The task is to pick, from 10 films that contain zinc, a crystal whose band gap is 0.511 eV, give or take 0.090 eV. Each candidate is calculated in turn with PBEsol, using the unnamed plane-wave code. Here are the candidates together with their mean nearest-neighbour distances, taken from earlier calculations.

| candidate | crystal structure | film | mean nearest-neighbour distance (Å) |
|---|---|---|---|
| ZnSiO3(11-20) | R-3 | 9.5 Å | 1.7725 |
| Mg2Zn2CdTe5(010) | Imm2 | 8.9 Å | 2.6714 |
| ZnPdRuPb(110) | P4mm | 9.1 Å | 2.6327 |
| Zn4CdTeSe4(010) | Imm2 | 8.2 Å | 2.4446 |
| Zn4SeS3(11-20) | P3m1 | 9.6 Å | 2.2927 |
| Sr3Zn3Au11Pt4(100) | – | 11 Å, Pt at the surface | 2.7055 |
| ZnInAsTe(11-20) | R3m | 6.4 Å | 2.5158 |
| ZnO(110) | P4_2/mnm | 9.8 Å | 1.8977 |
| Th2ZnCu3(10-11) | – | 10 Å, Zn at the surface | 2.6406 |
| ZnSnSbAs(11-20) | R3m | 8.5 Å | 2.5422 |

When we choose among the candidates, a pattern from earlier results helps. In films that contain zinc, those with a larger mean nearest-neighbour distance mostly have a smaller band gap.

To begin, we calculate ZnSiO3(11-20) and obtain a band gap of 2.991 eV. Since the value exceeds the target, the next candidate should have a larger mean nearest-neighbour distance. The calculation for ZnSnSbAs(11-20), whose mean nearest-neighbour distance is 2.5422 Å, gives 0.218 eV. Joining the last two results with a straight line points to a mean nearest-neighbour distance near 2.4609 Å. We choose Zn4CdTeSe4(010), whose mean nearest-neighbour distance of 2.4446 Å is closest, and get 1.112 eV. A straight line through the last two results puts the target at a mean nearest-neighbour distance of about 2.5102 Å. Of the candidates left, ZnInAsTe(11-20) comes nearest, with 2.5158 Å, and it gives 0.674 eV. Here the search stops without a result. If we follow the rule that guided it and look at the values gathered so far, the mean nearest-neighbour distance we are after should be between 2.5158 Å and 2.5422 Å. No untried candidate sits inside those bounds. Of all the crystals we computed in four runs, ZnInAsTe(11-20) came closest, with a value of 0.674 eV.